To find which of 14 crystals that contain molybdenum reached a volume per atom of 14.52 Å³, within 0.10 Å³, candidates were calculated singly with SevenNet-l3i5+D3(BJ) in SevenNet 0.13.0. The mean atomic mass was already known for every candidate, as the table below lists.

| candidate | mean atomic mass (u) |
|---|---|
| MoS2 (P6_3/mmc) | 53.36 |
| W3MoSe8 (Pmm2) | 106.60 |
| HfMoO5 (Pmn2_1) | 50.63 |
| Rb3Mo2Cl9 (P6_3/mmc) | 54.81 |
| W2Mo2SeS7 (P3m1) | 71.91 |
| MoSe2 (R3m) | 84.63 |
| W3MoSe4S4 (Cm) | 90.97 |
| WMo2S6 (Cm) | 63.12 |
| Mo4TeSe6S (Pm) | 84.77 |
| MoTeS (P6_3mc) | 85.20 |
| MoSeS (P6_3mc) | 68.99 |
| Mo4TeSeS6 (Pm) | 65.23 |
| W3MoS8 (R3m) | 75.33 |
| WMoS4 (Pmmn) | 68.01 |

Previous calculations on crystals that contain molybdenum had shown a tendency for the volume per atom to be larger when the mean atomic mass was higher. That tendency guided which candidate came next.

1. The search began with WMoS4, which gave 17.44 Å³.
2. That was too high, so the next candidate had a lower mean atomic mass: HfMoO5, with 50.63 u. It gave 14.53 Å³.

The search stopped at HfMoO5, whose value of 14.53 Å³ met the target. It had taken two runs.